### Finding the thickness of a film with (100) faces that gives GaAlP2 (P-4m2) the wanted band gap

The aim is to locate the thickness of a film with (100) faces for which GaAlP2 (P-4m2) has a band gap of 0.514 eV, accurate to 0.030 eV, and VASP calculations at the PBE level serve this purpose. Because runs can be performed only at 5.8, 9.7, 13.6 and 17.5 Å, the discussion that follows is confined to these settings.

A calculation at 17.5 Å provides the starting value of 1.159 eV. A value that is too high at the very end of the range leaves only the settings on one side to be tried, and the search accordingly moved to 9.7 Å, where the result was 1.040 eV.

Continuing in the same direction, the next run at 5.8 Å returns 0.529 eV. This lies within the tolerance, and the search ended there.

The following table gathers all of the runs just described, kept in their original sequence.

```
thickness (Å),band gap (eV)
17.5,1.159
9.7,1.040
5.8,0.529
```